Target: a density of 8.349 g/cm³ for W2TeS3 (Imm2), within 0.020 g/cm³. Calculations with PBE+D3(BJ) in VASP search over biaxial strain in the (010) plane. Runs can be made at -0.8, 0, +0.8 and +1.6 % and at no other settings.

A first calculation at 0 % yields 8.460 g/cm³.

The value so far is too high. Since stretching a crystal usually lowers its density, the next run uses +1.6 %, which gives 8.244 g/cm³.

A linear estimate from the last two runs puts the target near +0.82 %. The closest setting, +0.8 %, yields 8.351 g/cm³.

That meets the target of 8.349 g/cm³ within tolerance. The search stops here, after three runs.

Run log, in the order the calculations were made:

| strain (%) | density (g/cm³) |
|---|---|
| 0 | 8.460 |
| 1.6 | 8.244 |
| 0.8 | 8.351 |